### Locating a wanted band gap among crystals of space group P6_3mc

The question addressed here is which of 10 crystals of space group P6_3mc has a band gap of 5.174 eV, within 0.100 eV. The band gap is calculated with PBEsol in GPAW 26.7.0 for one candidate at a time. The crystal structures used in these calculations had previously been relaxed with r2SCAN. The mean atomic mass of each candidate is already known and is listed in the table below.

```
candidate  mean atomic mass (u)
ZnSe                       72.2
NaSnP                      57.6
ZrC                        51.6
CdHClO                     41.2
ZnHgS2                     82.5
SnC                        65.4
HfSiC2                     57.6
CaHClO                     23.1
Cd2SeS                     84.0
MgS                        28.2
```

For crystals of space group P6_3mc, earlier results indicate that a higher mean atomic mass mostly comes with a smaller band gap. This relation is used to direct the search. The search opens with CdHClO, for which the band gap comes to 2.360 eV. The result is too low, so a candidate with a lower mean atomic mass is needed, and CaHClO, at 23.1 u, gives 5.240 eV. This crystal is therefore the one that was sought, and the search ends here.